# A target band gap among crystals that contain gallium

Goal: among 12 crystals that contain gallium, find one whose band gap is 1.962 eV within 0.070 eV. Method: r2SCAN+rVV10 calculations in the unnamed code, one candidate after another. Below, the candidates are listed together with their mean atomic mass, which is known beforehand.

```
candidate       structure  mean atomic mass (u)
GaIn2AsP2              Cc                 72.71
Ga4PN3               P3m1                 43.99
Ga2Se3               Pnma                 75.27
Ga2AsP                R3m                 61.34
GaNi7P2            I4/mmm                 54.25
Ga3AsN2            Cmc2_1                 52.02
Ga3Sb2As3N4          P3m1                 61.12
YGa2N3              P-3m1                 45.06
AlGa6N7              C2/m                 38.81
Sc2GaInGe4Te10       P3m1                102.28
Ga3GeBiTe7           P3m1                115.33
Ga3AlN4              R-3m                 36.52
```

To decide which candidate to try, we use what is known about crystals that contain gallium. Earlier results show that those with a higher mean atomic mass mostly have a smaller band gap.

First, Sc2GaInGe4Te10 is calculated. The result is a band gap of 0.000 eV. The value is short of the target, so a crystal with a lower mean atomic mass comes next. For YGa2N3, with 45.06 u, the result is 1.567 eV. Too low. Following the rule of thumb, we pick Ga3AlN4, with a lower mean atomic mass of 36.52 u. The result is 1.969 eV. So the answer is Ga3AlN4, with 1.969 eV, found after three runs.